# Search for the share of P replaced by As that gives BP (wurtzite) the wanted cohesive energy

At which share of P replaced by As does the cohesive energy of BP (wurtzite) reach 4.637 eV/atom, within 0.030 eV/atom? This was determined with RPA@HF calculations in VASP. All crystal structures were relaxed beforehand with r2SCAN. Runs are restricted to 0, 25, 50 and 100 %.

The first run, at 100 %, gives 4.254 eV/atom. The first run was made at one end of the available range, and its result was too low. Only settings on one side of it therefore remain, and the next run uses 25 %, which gives 4.733 eV/atom. A straight line through the last two runs reaches the target at about 40 %. The nearest available setting is 50 %, which gives 4.564 eV/atom. Between the adjacent settings 25 % and 50 % the results enclose 4.637 eV/atom without either lying within the tolerance. A linear estimate between them gives about 39 %. The closest of the computed results is 4.564 eV/atom, obtained for 50 %.